**Biaxial strain in the (100) plane and the in-plane stress of HfWO5 (Pm)**

The aim was to find the biaxial strain in the (100) plane at which the in-plane stress of HfWO5 (Pm) reached −3.514 GPa, within 0.700 GPa. Each run was a CHGNet 0.3.0 calculation in the chgnet package. Only -3, -1.5, +1.5 and +3 % were available as settings for the runs.

At +1.5 %, the first result was 4.116 GPa.

At this point the result was too high. It is known that more stretching needs more tensile stress, so the search moved to −3 %. This gave −7.714 GPa.

From the last two runs, a linear estimate placed the target near −1.4 %. The closest setting that could be used was −1.5 %, where the value was −3.387 GPa.

Since this lay within the tolerance, the search was complete.